**The minimum direct gap of crystals that contain carbon and the search for a set value**

Among 14 crystals that contain carbon, we look for a minimum direct gap of 1.01 eV. A deviation of up to 0.10 eV is accepted. Candidates are calculated one by one with PBE, using GPAW.

Here is the mean nearest-neighbour distance for each candidate, taken from earlier calculations.

| candidate | mean nearest-neighbour distance (Å) |
|---|---|
| ZrSi7C8 (P3m1) | 1.92 |
| Si3Sn2C5 (P3m1) | 1.96 |
| VInC2 (P6_3mc) | 1.97 |
| SiC7 (P-43m) | 1.64 |
| Si2GeCO8 (P3) | 1.54 |
| SiC3 (P-4m2) | 1.70 |
| MgAl2C2 (P-3m1) | 2.11 |
| Ge2CO6 (C2) | 1.56 |
| SiC2 (P-3m1) | 1.64 |
| Si3SnC4 (P-43m) | 1.95 |
| Si2PbC3 (I-4m2) | 1.98 |
| SiGePb2C4 (P3m1) | 2.03 |
| Si3Ge2C5 (P3m1) | 1.92 |
| Si3Pb2C5 (P3m1) | 1.99 |

Earlier results for crystals that contain carbon give a useful rule. A larger mean nearest-neighbour distance mostly comes with a smaller minimum direct gap. So the mean nearest-neighbour distance guides the choice. The first candidate is SiC3. Its minimum direct gap comes out at 1.77 eV. Above the target. Next candidate: ZrSi7C8, with a larger mean nearest-neighbour distance of 1.92 Å. Result: 1.02 eV. The result is within the tolerance of the target. We have found the crystal.